## The number of layers that gives VTe2 (CdI2 type) a chosen mean nearest-neighbour distance

Runs with PBE+D3(BJ) in GPAW 26.7.0 determine the number of layers at which VTe2 (CdI2 type) has a mean nearest-neighbour distance of 2.6818 Å, within 0.0004 Å. Only the settings 1, 2, 3 and 5 layers are available for this search.

The initial setting is 5 layers, and the result is 2.6732 Å. The opening run takes the outermost setting and falls short of the target. No setting lies further out, so the next candidate is 2 layers. It gives 2.6743 Å.

The step went the right way and stopped short, so the run at 1 layer, further along, follows and gives 2.6818 Å. The value falls within the tolerance of the target, which ends the search.